Target: a lattice parameter a of 3.4422 Å for MoSe2 (P6_3/mmc), within 0.0070 Å. Setting to vary: share of Mo replaced by Ta. Each value is calculated with rev-vdW-DF2 in VASP. The available settings are 0, 25, 50, 75 and 100 %. No other values can be run.

At 50 %, the first run gives 3.3811 Å.

That is below the target. A single run cannot tell the direction, so we also try 100 %. It gives 3.4469 Å.

This is within the tolerance. The search ends after two runs.